**Si3Ge8Sn3 (Cm): choosing the share of Sn replaced by Pb to reach a target mean nearest-neighbour distance**

Using PET-OMat-S in UPET, we look for the share of Sn replaced by Pb at which the mean nearest-neighbour distance of Si3Ge8Sn3 (Cm) equals 2.511 Å to within 0.001 Å. We can run the calculation at 0, 33.3, 66.7 and 100 %, and at no other setting.

Our starting point is 0 %, which gives 2.493 Å. Because the first run already sat at the end of the range and came out too low, every remaining setting lies on one side of it. We therefore continued with 33.3 % and obtained 2.499 Å. A straight line through the last two runs reaches the target at about 100 %. The nearest available setting is 100 %, which gives 2.511 Å. The result lies within the tolerance, which completes the search after three runs.

The runs discussed above are listed in the table that follows, in the order they were performed.

```
share replaced (%)  mean nearest-neighbour distance (Å)
0                                                 2.493
33.3                                              2.499
100                                               2.511
```